Which of 8 crystals of space group Cmm2 that contain sulfur has a refractive index of 2.214, within 0.020? The refractive index is calculated with PBEsol in VASP 6.6.1, one candidate at a time. Earlier calculations provide the band gap for every candidate, as listed in the table.

```
candidate	band gap (eV)
Zn3PbSe2S2	0.7
NbCu3Se2S2	1.4
Mg2ZnCdSe2S2	1.8
TaCu3Se2S2	1.6
Mg3HgSe2S2	1.5
Mg3CdSe2S2	2.1
Zn3SnSe2S2	0.3
VCu3Se2S2	0.9
```

Since earlier results for crystals of space group Cmm2 that contain sulfur show that those with a larger band gap mostly have a lower refractive index, the band gap of each candidate offered a guide to where its refractive index would lie.

The search starts with TaCu3Se2S2, which gives a refractive index of 2.635. This is too high, so a crystal with a larger band gap is next: Mg3CdSe2S2, whose band gap is 2.1 eV. It gives 2.223. With this, the search has found the crystal it was looking for after two runs.